We screen 11 crystals of three elements for a longitudinal speed of sound of 4.89 km/s, allowing 0.20 km/s, with sequential MACE-MPA-0 calculations in MACE 0.3.16. The table below lists the mean atomic mass, which we know in advance for all candidates.

| candidate | structure | mean atomic mass (u) |
|---|---|---|
| SrLiSn | P6_3/mmc | 71 |
| TiNbN2 | P-3m1 | 42 |
| Ga5P4N | R3m | 49 |
| SrMnSi2 | I4/mmm | 50 |
| TaVP2 | Imm2 | 73 |
| Ga3In5Pt4 | P-43m | 130 |
| SiSn3Pb2 | P3m1 | 133 |
| WMoN2 | P3m1 | 77 |
| NiPtMo2 | P2/m | 111 |
| YZn2Cu | Heusler | 71 |
| HfMo2N3 | P-6m2 | 69 |

The choice of candidates follows a trend seen in earlier results for crystals of three elements. In these, a higher mean atomic mass usually comes with a lower longitudinal speed of sound.

The search begins with TaVP2, which yields 6.68 km/s. The result lies above the target, which points to NiPtMo2 with its higher mean atomic mass of 111 u. It yields 5.03 km/s. With this result inside the tolerance, the search identifies this crystal and concludes after two runs.